# Screening crystals of four elements by Young's modulus

We look for a crystal with a Young's modulus of 106 GPa, give or take 10 GPa, among 12 crystals of four elements. Each candidate is calculated in turn with PBEsol in the unnamed plane-wave code. Earlier calculations provide the volume per atom of every candidate, as summarized in the following table.

| candidate | structure | volume per atom (Å³) |
|---|---|---|
| SiGeSn2O8 | P-1 | 10.3 |
| TaMoCO | P3m1 | 10.7 |
| CaSn3Se3S | Pm-3m | 25.5 |
| AlRhRuMo | P4mm | 13.7 |
| GaInAsN | R3m | 18.8 |
| Mg2Be2TeSe3 | R3m | 22.7 |
| YSc2InO6 | R3 | 12.5 |
| Zr4Ti4CuAg3 | I4mm | 18.1 |
| BiSbAs2O8 | Pm | 14.7 |
| La4Pt4BiSb3 | P-43m | 26.1 |
| HfNb2CN2 | P-3m1 | 11.0 |
| Co2NiCuSn4 | C2/m | 16.9 |

In crystals of four elements, as earlier results show, the Young's modulus mostly decreases as the volume per atom becomes larger. This served as our guide in the search.

The first candidate is TaMoCO, and its Young's modulus comes out as 272 GPa. To bring the value down, we take Zr4Ti4CuAg3, which has a larger volume per atom (18.1 Å³). This gives 114 GPa. Since this crystal meets the target, we stop here.